Which of 11 films with (100) faces that contain tin has a work function of 4.228 eV, within 0.020 eV? Calculations in GPAW 26.7.0 with PBEsol answer this, one candidate after another.

The table below gives the mean nearest-neighbour distance for each candidate. These values come from earlier calculations.

| candidate | crystal structure | film | mean nearest-neighbour distance (Å) |
|---|---|---|---|
| Cu3Sn(100) | Pmmn | 4.3 Å | 2.5932 |
| CuAg2Sn(100) | Pmn2_1 | 6.9 Å | 2.7848 |
| Sn(100) | I4_1/amd | 8.7 Å | 2.9709 |
| Ni2CuSn(100) | Ama2 | 4.2 Å | 2.4852 |
| GeSn(100) | C2/m | 8.1 Å | 2.6595 |
| AlSn2P3(100) | – | 12 Å, Al at the surface | 2.4752 |
| Ge3Sn3S2O10(100) | – | 10 Å, S at the surface | 1.9897 |
| CuAgSn(100) | I4/mmm | 4.1 Å | 2.5721 |
| InAg3Sn2(100) | – | 7 Å, Sn at the surface | 2.8770 |
| CuAu3Sn4(100) | C2/m | 10.8 Å | 2.6451 |
| Ge3Sn3Te2O10(100) | – | 10 Å, Te at the surface | 2.0473 |

Within films with (100) faces that contain tin, crystals with a larger mean nearest-neighbour distance mostly show a smaller work function. This comes from earlier results. It guides which candidate we try.

The first crystal tried is InAg3Sn2(100). The result is 4.319 eV. This result is too high. A crystal with a larger mean nearest-neighbour distance is tried next. That is Sn(100), with a mean nearest-neighbour distance of 2.9709 Å. It gives 4.229 eV. The result lies within the tolerance. So this is the crystal sought.